Using PBE+D3(BJ) in Quantum ESPRESSO, I searched for the number of layers at which the band gap of GaS (P6_3/mmc) equals 2.1 eV, within a tolerance of 0.1 eV. Only the settings 1, 2, 3 and 4 layers can be run, and no values in between.

A first run at 4 layers gave a value of 1.7 eV. 3 layers was tried next, because the first run, made at the end of the range of settings, gave a value that was too low and left candidates on one side only. It gave 1.9 eV.

The last step went the right way but not far enough, so I went further, to 2 layers. It gave 2.1 eV. With this result the target is met within the tolerance, after three runs.

I have collected all of these runs in the following table, in chronological order.

| layers | band gap (eV) |
|---|---|
| 4 | 1.7 |
| 3 | 1.9 |
| 2 | 2.1 |